Our question concerns ZrN (rock salt): what biaxial strain in the (110) plane brings its maximum zone-centre phonon frequency without LO shift to 451.86 cm⁻¹, give or take 2.00 cm⁻¹? To find out, we run SevenNet-l3i5 calculations in SevenNet 0.13.0. For this task, the runs have been set up at 0, +1.5, +3 and +4.5 % and at no other settings.

We begin with a run at +1.5 %, which gives 441.90 cm⁻¹. The value lies below the target. Since one run does not show the direction, we try +3 % next, which gives 430.14 cm⁻¹.

The linear estimate based on the last two runs is about +0.2 %. Since 0 % is the nearest setting we have, we run there and find 452.27 cm⁻¹. This result is within the tolerance, which completes the search.